## Net spin moment per atom across crystals of three elements: locating a wanted value

Which of 12 crystals of three elements has a net spin moment per atom of 0.680 μB, within 0.050 μB? We answer this by calculating the net spin moment per atom with optB88-vdW in VASP 6.6.1, one candidate after the other. Before these calculations, the structures had been relaxed with PBE. The following table gives the density of states near the Fermi level for each candidate, as obtained in earlier calculations.

| candidate | DOS within 0.2 eV of the Fermi level (states/eV per atom) |
|---|---|
| VPbO3 (cubic perovskite) | 0.4 |
| CoIrRu (Imm2) | 1.2 |
| FeCoNi2 (F-43m) | 1.2 |
| VBO3 (R-3c) | 0.4 |
| FeNiCl4 (Cmmm) | 0.8 |
| Co2Pt4Ge3 (Amm2) | 0.7 |
| Co3Ni4Ag (P2/m) | 1.3 |
| ZrVH3 (Cmcm) | 0.5 |
| ZnCo4Pb (P-6m2) | 1.7 |
| Nb2Co3Ag (R-3m) | 1.7 |
| Ta3Cr3Ga2 (Pmm2) | 0.9 |
| Fe2NiAu (P2/m) | 0.9 |

Earlier results for crystals of three elements show that those with a higher density of states near the Fermi level mostly have a larger net spin moment per atom. This guides which candidate to try next.

First up is CoIrRu, with a result of 0.197 μB. The result is below the target. We move to a crystal with a higher density of states near the Fermi level, Nb2Co3Ag at 1.7 states/eV per atom, and obtain 0.692 μB. That settles it after two runs: this crystal is the one we were looking for.